The task is to find the strain along [001] under uniaxial stress that brings the density of FeNiPt2 (Pmmm) to 16.435 g/cm³, within 0.004 g/cm³. Each run is a calculation with EAM in LAMMPS. The calculations are limited to the settings -2.4, -1.2, 0, +1.2 and +2.4 %.

At +1.2 %, the calculation gives 16.444 g/cm³. Physics helps here: stretching a crystal usually lowers its density. The current value is too high. So we move to +2.4 %. Its result is 16.433 g/cm³. The result at +2.4 %, 16.433 g/cm³, is close enough to 16.435 g/cm³. We stop after two runs.